Among 13 films with (001) faces, the workflow searches for one with an ionisation energy of 5.51 eV within 0.10 eV. The ionisation energy is obtained from HSE06@PBE calculations in GPAW, one candidate at a time. The crystal structures used here were relaxed beforehand with r2SCAN. Earlier calculations provide the band gap for every candidate, as shown in the following table.

\begin{tabular}{lrrr}
\hline
candidate & crystal structure & film & band gap (eV) \\
\hline
Si(001) & diamond & 8.2 Å, H-capped & 2.15 \\
PbF2(001) & Pnma & 3.8 Å & 5.75 \\
CaI2(001) & Pnnm & 9.1 Å & 4.79 \\
PtSnSe(001) & P2\_13 & 12.7 Å & 0.88 \\
NbAlO4(001) & C2/m & 12.3 Å & 5.32 \\
CaSe(001) & rock salt & 8.8 Å & 3.44 \\
Li4HN(001) & I4\_1/a & 12.3 Å & 1.94 \\
MgS(001) & rock salt & 7.8 Å & 3.84 \\
NaCl(001) & rock salt & 14.0 Å & 6.40 \\
SiGeO4(001) & C2 & 12.7 Å & 5.05 \\
ZnS(001) & P4\_2/mnm & 15.2 Å & 3.53 \\
SrZrO3(001) & Pnma & 8.6 Å & 5.24 \\
PbSe(001) & rock salt & 9.2 Å & 1.24 \\
\hline
\end{tabular}

Among films with (001) faces, a larger band gap has mostly gone with a higher ionisation energy in earlier results. This trend guides the choice of candidates.

For the first candidate, NbAlO4(001), the calculation gives 8.11 eV. To bring the value down, the next candidate should have a smaller band gap. The choice is Si(001), at 2.15 eV, which gives 5.51 eV. The search is complete after two runs, because this crystal matches the target within the tolerance.